### Biaxial strain in the (001) plane as a means of setting the density of Rb2PdCl4 (P4/mmm)

This section determines the biaxial strain in the (001) plane at which Rb2PdCl4 (P4/mmm) attains a density of 2.885 g/cm³, within 0.005 g/cm³, using PBE calculations carried out in GPAW. Calculations are available at 0, +0.8, +1.6 and +2.4 % and at no other settings.

We begin at 0 %, where the calculation yields 2.913 g/cm³.

So far the result is too high. It is known that stretching a crystal usually lowers its density, and this points the search toward +0.8 %. The value there is 2.883 g/cm³.

The target of 2.885 g/cm³ is thereby met within the tolerance, after two runs in all.